This section determines, by rigid-ion Morse calculations in LAMMPS 22 Jul 2025, the biaxial strain in the (0001) plane for which the strain normal to the plane of CrFe3Co2O8 (R-3m) is 1.149 %, within 0.100 %. The admissible settings for a run are limited to -1.5, -0.75, +0.75 and +1.5 %.

Starting at +1.5 %, the calculation gives -1.146 %. At this stage the result was too low. It is known that a crystal that is stretched in a plane usually gets thinner across it. Accordingly, the search moved to -0.75 %, where the calculated value was 0.578 %. Drawing a straight line through the two latest results gives about -1.50 % for the target. The run is made at -1.5 %, the nearest available setting, and yields 1.150 %. This satisfies the tolerance. In total the search comprised three runs.

The following table gives all runs in order of execution.

| strain (%) | normal strain (%) |
|---|---|
| 1.5 | -1.146 |
| -0.75 | 0.578 |
| -1.5 | 1.150 |